Of 11 films with (110) faces that contain nickel, which reaches a density of states near the Fermi level of 0.781 states/eV per atom (tolerance 0.050 states/eV per atom)? Each candidate is calculated in turn with PBEsol in GPAW 26.7.0.

Mean nearest-neighbour distance of each candidate, from earlier calculations:

| candidate | crystal structure | film | mean nearest-neighbour distance (Å) |
|---|---|---|---|
| NiW2(110) | I4/mmm | 9.0 Å | 2.5775 |
| MnNi2Sb(110) | Heusler | 6.3 Å | 2.5199 |
| Al3NiCuPt(110) | P4mm | 4.2 Å | 2.4937 |
| NiW(110) | P4/mmm | 7.5 Å | 2.5184 |
| BeCoNiGe(110) | F-43m | 5.8 Å | 2.2980 |
| MnNi(110) | CsCl type | 16.3 Å | 2.4586 |
| NiRh2(110) | – | 8 Å, Ni at the surface | 2.4787 |
| Fe3Co2Ni(110) | P4/mmm | 6.0 Å | 2.3816 |
| NiGe(110) | Pnma | 7.2 Å | 2.2864 |
| Al3CoNi2(110) | P4/mmm | 4.0 Å | 2.4613 |
| NiAu2(110) | – | 9 Å, Ni at the surface | 2.5211 |

Among films with (110) faces that contain nickel, those with a larger mean nearest-neighbour distance have mostly had a higher density of states near the Fermi level in earlier results. The choice follows this trend. First candidate: NiW2(110), with a density of states near the Fermi level of 1.706 states/eV per atom. A smaller mean nearest-neighbour distance should lower the result. Candidate Fe3Co2Ni(110) (2.3816 Å) gives 0.792 states/eV per atom. The target was 0.781 states/eV per atom, and this crystal meets it. Search stopped after two runs.